# Tuning the density of TiSiO4 (F-43m) by pressure

This memo reports a search for the pressure at which TiSiO4 (F-43m) has a density of 1.951 g/cm³, to within 0.005 g/cm³. All runs use CHGNet 0.3.0 in the chgnet package. Only the following settings can be checked: 0, 1.5, 3 and 6 GPa.

First, at 1.5 GPa: 1.885 g/cm³.

The value so far is too low. Since pressure raises the density, the next run moves to 6 GPa, which gives 1.954 g/cm³.

Since this is within tolerance, the search ends after two runs.